The strain normal to the plane of SiGe (zinc blende) is to be brought to -1.2 %, within 0.1 %. The required biaxial strain in the (001) plane is found by runs with PBEsol, done in VASP. Runs are possible only at -1.6, -0.8, +0.8 and +1.6 %.

The search is started at +0.8 %. The result is -0.6 %. The present value is too high. The side to search is set by a known relation: a crystal that is stretched in a plane usually gets thinner across it. Accordingly +1.6 % is used. It yields -1.2 %. The tolerance is met, so no further runs are needed.